# Volume per atom of Ti2Sn (P6_3/mmc) as a function of biaxial strain in the (0001) plane

The question is: what biaxial strain in the (0001) plane brings the volume per atom of Ti2Sn (P6_3/mmc) to 17.543 Å³, to within 0.030 Å³? The calculations use PBEsol in VASP. The available settings are -1, -0.5, 0, +0.5 and +1 %. Values between them cannot be run.

The first run, at 0 %, gives 17.683 Å³.

At this point the result is too high. It is known that stretching a crystal usually gives it more volume. Applying this, the next setting is -0.5 %, and the run gives 17.537 Å³.

The value is close enough to the target of 17.543 Å³, so no further run is needed.